# Determination of the share of Ge replaced by Si that yields a prescribed density in Pd2Ge (P-62m)

The aim is a density of 9.99 g/cm³ for Pd2Ge (P-62m), with a tolerance of 0.06 g/cm³. The required share of Ge replaced by Si is located by a series of PET-OMAD-S calculations in UPET. The settings considered here are restricted to 0, 33.3, 66.7 and 100 %.

The first run, at 100 %, yields 9.61 g/cm³. The first calculation used the setting at one end of the range and gave a value below the target. The search was accordingly restricted to the remaining side, where 66.7 % yielded 10.00 g/cm³. This lies within the tolerance, and the search was concluded after two runs. An exact value of 9.99 g/cm³ would correspond, by interpolation between the runs, to roughly 67.6 %.